Among 15 films with (100) faces, I looked for one with an ionisation energy of 5.917 eV within 0.100 eV, calculating the ionisation energy with HSE06@PBE in GPAW for one candidate at a time. All calculations start from structures that I relaxed previously with LDA. Table 1 lists the band gap of each candidate, taken from earlier calculations.

| candidate | crystal structure | film | band gap (eV) |
|---|---|---|---|
| ZnGeN2(100) | Pna2_1 | 13.5 Å | 2.42 |
| RbGaF4(100) | I-4m2 | 7.4 Å | 7.45 |
| SnO2(100) | I4_1/amd | 4.0 Å | 3.57 |
| YBiTeO2(100) | I4mm | 7.8 Å | 1.95 |
| IrSbS(100) | Pmn2_1 | 3.8 Å | 0.79 |
| Ag2Se(100) | Cmcm | 9.0 Å | 1.36 |
| Li2LuCl5(100) | I4/m | 4.0 Å | 3.60 |
| Mg2ZnO3(100) | P2_1/m | 5.1 Å | 2.63 |
| ZrSi3O8(100) | Cmmm | 8.9 Å | 4.00 |
| BeGaAgS3(100) | P-1 | 14.6 Å | 1.64 |
| Li3AlGa2O6(100) | C2/m | 4.3 Å | 3.92 |
| PbClF(100) | P4/nmm | 6.0 Å | 4.21 |
| Ga2InAs3(100) | Imm2 | 6.1 Å | 0.80 |
| B3PN2(100) | Imm2 | 5.5 Å | 2.76 |
| MgGeN2(100) | Pna2_1 | 13.7 Å | 2.77 |

For films with (100) faces, previous results indicate that the ionisation energy is mostly higher when the band gap is larger. This guided my selection.

The search opened with IrSbS(100), which yielded 5.244 eV.

The value falls short of the target. I therefore chose a candidate with a larger band gap, namely BeGaAgS3(100) (1.64 eV), and obtained 6.825 eV.

A straight line through the last two results puts the target at a band gap of about 1.15 eV. Of the remaining candidates, Ag2Se(100) comes closest, at 1.36 eV, and it gave 5.962 eV.

With this result inside the tolerance, I identified this crystal as the one sought.